This search looks for the biaxial strain in the (001) plane that brings the minimum optical phonon frequency of Ba2ZrSnO6 (P4/mmm) to 92.69 cm⁻¹, to within 1.00 cm⁻¹, using PBEsol calculations in VASP 6.6.1. Runs are available only at the following settings: -2.4, -1.2, 0, +1.2 and +2.4 %.

At −1.2 %, the first run yields 88.88 cm⁻¹. The value is below the target, and the direction is not yet known. A second run is made at −2.4 %, giving 93.32 cm⁻¹. This value is close enough to the target, and the search stops here. Exactly 92.69 cm⁻¹ would follow at about −2.23 %, by interpolation between the runs.